# Locating a required mean nearest-neighbour distance among crystals of three elements

With CHGNet 0.3.0 in the chgnet package, 11 crystals of three elements are calculated one at a time until a mean nearest-neighbour distance within 0.0300 Å of 2.4483 Å is found.

The candidates with their known mean atomic mass are as follows.

```
candidate                  mean atomic mass (u)
CdNi2O4 (I4_1/amd)                           42
Co2PdSi6 (P-3m1)                             44
CdPbS2 (P3m1)                                96
AlBO3 (R-3c)                                 17
BaCd2P2 (P-3m1)                              85
CrFe3O6 (R3)                                 32
AlCuSe2 (I-42d)                              62
HfTiO4 (Pc)                                  48
NaTaO3 (cubic perovskite)                    50
GaInAs2 (P-4m2)                              84
SrVO3 (cubic perovskite)                     37
```

Earlier work on crystals of three elements shows that a higher mean atomic mass is mostly found together with a larger mean nearest-neighbour distance, and this is used to direct the search. The first candidate is Co2PdSi6, and its mean nearest-neighbour distance comes out at 2.2956 Å. The result falls short of the target. The next candidate therefore has a higher mean atomic mass: NaTaO3 (50 u), which gives 2.1562 Å. Against the rule of thumb, NaTaO3 lies further from the target than before. The mean atomic mass evidently does not decide the matter alone, and the search goes on. Since the value lies below the target, AlCuSe2 is chosen for its higher mean atomic mass of 62 u. Its result is 2.4347 Å. This is the crystal that was sought, and the search ends.